The aim of this search is to identify, among 13 crystals of four elements, one whose mean nearest-neighbour distance equals 2.621 Å to within 0.020 Å. Each candidate was calculated individually with VASP at the PBEsol level. The mean atomic mass of each candidate is already known and is listed below.

| candidate | structure | mean atomic mass (u) |
|---|---|---|
| ZrTiTa2N4 | Pmm2 | 70 |
| Al4Ni2PtIr | Pmm2 | 77 |
| Ba2NbSbO6 | P4/mmm | 59 |
| Si2GeSn2Pb | P3m1 | 96 |
| LiLa2FeO6 | R-3 | 44 |
| TaNb2CN2 | C2 | 68 |
| Zr2HfNbO8 | I-4 | 48 |
| Co2PdIrSi4 | Pm | 66 |
| In4SbP2N | R3m | 82 |
| KLaCd2O4 | P4/mmm | 58 |
| ZrNb2Si3O12 | P1 | 31 |
| KYTi2O6 | P4/mmm | 32 |
| Ga4InSbAs4 | R3m | 82 |

For crystals of four elements, earlier calculations indicate that the mean nearest-neighbour distance is mostly larger where the mean atomic mass is higher. This relation informed the order in which candidates were examined. For TaNb2CN2, taken first, the result is 2.221 Å. The value lies below the target. The next candidate, Si2GeSn2Pb, has a higher mean atomic mass of 96 u and yields 2.630 Å. This crystal is therefore the one sought, and the search ends here.